I wanted to find the pressure at which ScGe3H3O6 (R3m) has an effective electron mass of 0.868 mₑ (tolerance 0.010 mₑ), so I ran SIESTA with BLYP at several settings. I should mention that the geometries were relaxed beforehand with r2SCAN. Any run I do has to be at one of 0, 1.5, 3 and 6 GPa, as no other settings are possible.

At 0 GPa, the first result was 0.905 mₑ.

The value from my first run was too high, and that run had used the last setting available in that direction. That left one side only, so I tried 1.5 GPa and got 0.834 mₑ.

I ended without a setting that works. 0 GPa and 1.5 GPa are adjacent settings whose results bracket 0.868 mₑ, yet both miss the tolerance. 1.5 GPa comes closest at 0.834 mₑ, and interpolating linearly puts the target near 0.8 GPa.